For Ti2NbVO8 (Pmmm), the task is to find the biaxial strain in the (100) plane at which the density equals 4.86 g/cm³ to within 0.01 g/cm³. The runs below are PBEsol calculations done in VASP 6.6.1. Keep in mind that the settings are fixed in advance. Only -2, -1, 0, +1 and +2 % can be used.

As a starting point, we take 0 %. The result is 4.81 g/cm³.
At this point the value is too low. It is known that stretching a crystal usually lowers its density, so the search moves to -1 %. The result there is 4.87 g/cm³.
With this result close enough to 4.86 g/cm³, the search ends after two runs.